Using the unnamed code with PBE, several runs were made to find the pressure at which NbAl4Mo (P2) has a volume per atom of 15.141 Å³, allowing a difference of 0.050 Å³. Calculations can only be carried out at the following settings: 0, 2.5, 5, 7.5 and 10 GPa.

A first run is made at 0 GPa, and it gives 16.215 Å³. The current result is too high. From physics it is known that pressure lowers the volume per atom. Following this, the next run used 5 GPa and gave 15.642 Å³. Following a straight line through the last two points, the target should be reached at about 9.4 GPa. At 10 GPa, the closest setting available, the result is 15.158 Å³. With this value inside the tolerance, the search is finished.